Among 12 crystals of four elements, we seek one with a minimum direct gap of 3.193 eV within 0.080 eV. The calculations use LAK as implemented in VASP 6.6.1, one candidate at a time. We used structures relaxed previously with r2SCAN.

We list the candidates together with their known mean atomic masses.

```
candidate          mean atomic mass (u)
Ba3ZrTi2O9 (P4mm)                 49.53
AlInCdTe4 (I-4)                  109.23
HfMoN2O2 (C2/m)                   55.74
ZrTiSn2O6 (Pmm2)                  47.25
Ba2ZrTiO6 (Pmm2)                  50.97
YScIn2N4 (I-4m2)                  52.44
ScAl2InO6 (Cm)                    30.97
Cu2HgSnS4 (I-42m)                 71.83
ZrHf2GeO8 (Cmmm)                  54.07
InPbAsSe (R3m)                   118.98
LaTaSn2O6 (R-3)                   65.33
NaCdBO3 (C2/c)                    32.37
```

The choice of candidates follows a trend in earlier results for crystals of four elements. There, a higher mean atomic mass mostly comes with a smaller minimum direct gap. The search begins with InPbAsSe. Its minimum direct gap is 1.253 eV. Since the value is below the target, we try LaTaSn2O6, with a lower mean atomic mass of 65.33 u. This gives 3.150 eV. It matches 3.193 eV within the tolerance. The search ends after two runs.